## Finding the pressure at which Ta4WN4Cl4 (P3m1) reaches a target volume per atom

We look for the pressure that brings the volume per atom of Ta4WN4Cl4 (P3m1) to 15.71 Å³ (tolerance 0.10 Å³), using vdW-DF-cx in SIESTA 5.4.2. Runs are possible only at 0, 2, 4 and 6 GPa.

At 6 GPa, the first result is 14.97 Å³. With the value too low, the search turns to 2 GPa, because pressure lowers the volume per atom. The run gives 15.98 Å³. The linear estimate from the last two runs is about 3.1 GPa. We run at 4 GPa, the closest available setting, and get 15.30 Å³. No setting reaches 15.71 Å³ within the tolerance. 2 GPa and 4 GPa are neighbours, and their results bracket the target, but neither lies within the tolerance. The closest is 2 GPa, with 15.98 Å³. A straight line between the two results reaches 15.71 Å³ at about 2.8 GPa.